Which of 12 crystals that contain silver has a minimum direct gap of 3.256 eV, within 0.100 eV? The minimum direct gap is calculated with HSE06 in VASP, one candidate at a time. Before these calculations, each structure was relaxed with r2SCAN.

Known mean atomic mass of the candidates:

| candidate | structure | mean atomic mass (u) |
|---|---|---|
| Al2Ag2SeS3 | C2 | 55.6 |
| YAgO2 | R-3m | 57.2 |
| InTlAg2S4 | I-4 | 82.9 |
| CsRbAgBiCl6 | F-43m | 74.8 |
| CuAgSb2Se4 | Pmn2_1 | 91.4 |
| SrAg2Se2 | P-3m1 | 92.3 |
| CuAgS | Cmcm | 67.8 |
| MgAg2SnS4 | Ama2 | 60.9 |
| AlCd2AgSe4 | I-42m | 84.4 |
| BeAg2SnS4 | I-42m | 59.0 |
| AlAg2BS4 | I-4 | 47.7 |
| AlAgS2 | R-3m | 49.7 |

For crystals that contain silver, earlier results link a higher mean atomic mass mostly to a smaller minimum direct gap. The search uses this to choose candidates.

MgAg2SnS4 comes first and gives 1.453 eV. Too low, hence a lower mean atomic mass. AlAg2BS4, at 47.7 u, gives 3.424 eV. A straight line through the last two results puts the target at a mean atomic mass of about 48.8 u. Of those left, AlAgS2 comes nearest (49.7 u) and gives 3.201 eV. The result is within the tolerance, and this crystal is the one sought.